At which pressure does the band gap of AlBP2 (P-4m2) reach 1.08 eV, within 0.02 eV? Calculations with HSEsol in VASP answer this. Structures had been relaxed with PBEsol before these calculations. Settings other than 0, 5, 10 and 15 GPa are not available.

A first run at 0 GPa yields 1.25 eV. With the first run at an extreme setting giving too high a value, the search can continue on one side only. It continues with 10 GPa, which gives 0.94 eV. The last two runs, joined by a straight line, reach the target at about 5.5 GPa. The run at 5 GPa, the nearest setting, yields 1.09 eV. This meets the target within the tolerance, and no further runs are needed.

The runs above are tabulated in the order made.

\begin{tabular}{lr}
\hline
pressure (GPa) & band gap (eV) \\
\hline
0 & 1.25 \\
10 & 0.94 \\
5 & 1.09 \\
\hline
\end{tabular}